This search goes through 12 films with (010) faces to find one whose electron affinity is 2.221 eV, within 0.080 eV. Candidates are run one at a time with HSE06@PBE in GPAW. The relaxation of the structures was carried out with PBEsol, before the calculations reported here.

Earlier calculations have already provided the band gap of these candidates. They are listed here.

```
candidate        crystal structure                     film  band gap (eV)
Ga4TeSe5(010)                    –  12 Å, Te at the surface           1.91
Al2B3P5(010)                    Cm                    6.8 Å           1.49
BaSeO3(010)                 P2_1/m                    8.5 Å           5.05
Al2GaInP4(010)                  Cm                    9.8 Å           1.71
Ga4SbAsP2(010)                  Cm                    4.0 Å           2.20
AlInAsP(010)                    Cc                    8.2 Å           1.96
MgZn2Te2Se(010)               Imm2                    8.6 Å           2.34
Al2GaAsP2(010)                Imm2                   11.7 Å           1.69
SrSnO2(010)                 P2_1/m                    4.4 Å           3.01
AlGa3SbAs3(010)                 Cm                    4.1 Å           2.13
LiC(010)                      Immm                   21.7 Å           3.99
LaSbO4(010)                   Pbcn                    6.5 Å           4.39
```

Among films with (010) faces, a larger band gap has mostly gone with a smaller electron affinity in earlier results, and the search uses this to choose the next candidate.

1. First up is Al2GaInP4(010), with a result of 4.227 eV.
2. Since the value is too high, we pick LaSbO4(010), whose band gap is larger at 4.39 eV. The calculation gives 2.241 eV.

Its result is within the tolerance, so the search stops here with this crystal as the answer.